Target: a density of 7.5 g/cm³ ± 0.1 g/cm³ for BiSbTe2Se (R3m), by adjusting the pressure. Calculations: PET-MAD-S 1.6+D3(BJ), UPET. The calculations can be run at 0, 1.5, 3 and 6 GPa and at no other settings.

A first run at 0 GPa yields 7.0 g/cm³. So far the result is too low. It is known that pressure raises the density, so 1.5 GPa is the next setting to try. It gives 7.2 g/cm³. A straight line through the two latest runs hits the target near 3.7 GPa, so the next run is at 3 GPa. It gives 7.5 g/cm³. With this result inside the tolerance, the search is complete.